## Dependence of the mean nearest-neighbour distance of SrHfCu2Sb4 (P4mm) on pressure

We determine the pressure at which the mean nearest-neighbour distance of SrHfCu2Sb4 (P4mm) reaches 2.8494 Å, within 0.0030 Å, using PBE calculations in GPAW. Calculations are available only at 0, 2, 4 and 6 GPa.

At 0 GPa, the first calculation yields 2.8876 Å.

The value so far is too high. Since pressure usually brings the atoms closer together, the next run used 2 GPa, which gave 2.8660 Å.

Drawing a straight line through the last two results gives about 3.5 GPa for the target. At 4 GPa, the nearest setting available, the result is 2.8479 Å.

The result meets the target of 2.8494 Å within the tolerance, ending the search after three runs.